We want the share of Si replaced by Hf at which the lattice parameter c of Si3SnO8 (C2/m) reaches 4.388 Å, within 0.020 Å, and we find it with SevenNet-l3i5 calculations in SevenNet. The runs are limited to 0, 33.3, 66.7 and 100 %, and nothing in between.

The first run, at 100 %, gives 4.854 Å. Starting at an end of the range, we get a value that is too high. That leaves one direction to search in. 66.7 % comes next and gives 4.742 Å. Good direction, too short a step. We go further, to 33.3 %, and get 4.598 Å. The value moves toward the target without reaching it. We step further to 0 % and get 4.391 Å. That is within the tolerance, so we stop here after four runs.